The question here is at which share of Cs replaced by Rb the entropy at 298 K of CsCl (CsCl type) reaches 50.80 J/(K·mol of atoms), within 0.20 J/(K·mol of atoms). I answered it with PBEsol calculations in VASP. I could run the calculations only at the following settings: 0, 33.3, 66.7 and 100 %.

At 66.7 %, the first calculation yielded 49.01 J/(K·mol of atoms). The value was too low. Since one run alone does not indicate the direction, a second run followed at 100 %, giving 47.29 J/(K·mol of atoms). From a straight line through the previous two runs, I estimated about 32 %. The nearest setting available was 33.3 %, where the value came out as 50.22 J/(K·mol of atoms). The last step went the right way but not far enough, so I continued to 0 %, which gave 50.92 J/(K·mol of atoms). Since this value lies within the tolerance, no further runs were needed, and the search took four runs in total.